Runs at different values of the strain along [001] under uniaxial stress were performed with r2SCAN in VASP 6.6.1 in order to bring the uniaxial stress of TaVWN3 (Amm2) to 6.50 GPa, within 1.00 GPa. Only the settings -2.4, -1.2, +1.2 and +2.4 % could be sampled in the runs.

At −2.4 %, a value of −14.57 GPa is obtained.

The last value was found to be too low. This points to the side of +1.2 %, because more stretching needs more tensile stress, and a value of 6.92 GPa was obtained with that setting.

The result therefore agrees with the target of 6.50 GPa within the tolerance, so no further runs were made. In total, two runs were required.

The setting that would give exactly 6.50 GPa is estimated by interpolation to be about +1.13 %.